# Choosing the biaxial strain in the (001) plane at which GaIn10Sn (C2) attains a required volume per atom

This section looks for the biaxial strain in the (001) plane at which the volume per atom of GaIn10Sn (C2) comes to 27.14 Å³ (to within 0.01 Å³). The calculations use PBE in VASP. Runs are possible at -1.2, 0, +1.2 and +2.4 % and at no other settings.

Starting at 0 %, we obtain 27.04 Å³.

So far the result is too low. Given that stretching a crystal usually gives it more volume, the setting on the side indicated is +1.2 %, and it yields 27.14 Å³. That is close enough to the target to count, and the search ends here.